The in-plane stress of BaS (rock salt) was to be brought to 0.5 GPa, within 0.1 GPa, by choice of the biaxial strain in the (111) plane. The runs used revPBE in ABINIT. No runs were possible between or beyond the listed settings, which were -1.5, -0.75, +0.75 and +1.5 %.

At -0.75 %, the first run gave -0.5 GPa.
Because more stretching needs more tensile stress and the value so far was too low, the setting +0.75 % was tried next. It gave 0.5 GPa.
This was close enough to 0.5 GPa, and the search was closed after two runs.